Determination of the pressure at which AlB3N4 (Imm2) attains a target density

It was to be determined at which pressure the density of AlB3N4 (Imm2) comes to 2.465 g/cm³ within 0.010 g/cm³. Calculations were performed with VASP 6.6.1 at the r2SCAN+D3(BJ) level. The accessible settings are restricted to 0, 1.5, 3 and 4.5 GPa, and no runs are possible at any other value.

Initially, 4.5 GPa was used, and 2.561 g/cm³ was obtained. A value that is too high has been obtained up to this point. Since pressure raises the density, the setting 3 GPa is selected next, and the result is 2.498 g/cm³.

The target was approached but not reached. The setting was therefore advanced to 1.5 GPa, which gave 2.424 g/cm³. Between 1.5 GPa and 3 GPa, which are neighbours among the available settings, the target of 2.465 g/cm³ is passed, but neither of their results falls within the tolerance. The result closest to the target is that of 3 GPa, with 2.498 g/cm³. By a straight line between the two results, the target would be reached at about 2.3 GPa.

In the table below, each run described above is given in the order of execution.

```
pressure (GPa)	density (g/cm³)
4.5	2.561
3	2.498
1.5	2.424
```